**Searching over the pressure for a target density in SrPbP (P-6m2)**

For SrPbP (P-6m2), which pressure gives a density of 6.127 g/cm³, to within 0.060 g/cm³? Calculations with PBE, run in SIESTA 5.4.2, will tell us. Calculations are possible at 0, 2, 4 and 6 GPa, but not at any setting in between.

Starting at 0 GPa, we obtain 5.945 g/cm³. At this stage the value is too low. We know that pressure raises the density, so we move to 2 GPa and obtain 6.257 g/cm³. Between 0 GPa and 2 GPa the result passes through 6.127 g/cm³, but neither setting gives a value within the tolerance. The nearer one is 2 GPa, with 6.257 g/cm³. On a straight line between the two results, the target would sit at approximately 1.2 GPa.